We searched for the share of As replaced by P that brought the longitudinal speed of sound of GaAs (zinc blende) to 6.04 km/s, to within 0.06 km/s, using PBE calculations in VASP. Only a fixed set of settings was available for the simulations: 0, 25, 50, 75 and 100 %.

A first calculation at 25 % yielded 5.03 km/s. Too low, and with only one point the direction was unknown. A second run at 0 % gave 4.76 km/s. The change was in the wrong direction, so 50 % was tried next and gave 5.31 km/s. Since the last step had not gone far enough, a run at 75 % followed. It gave 5.63 km/s. The result moved toward the target without reaching it, so the search continued to 100 %, which gave 6.06 km/s. That was close enough to 6.04 km/s, and the search ended after five runs.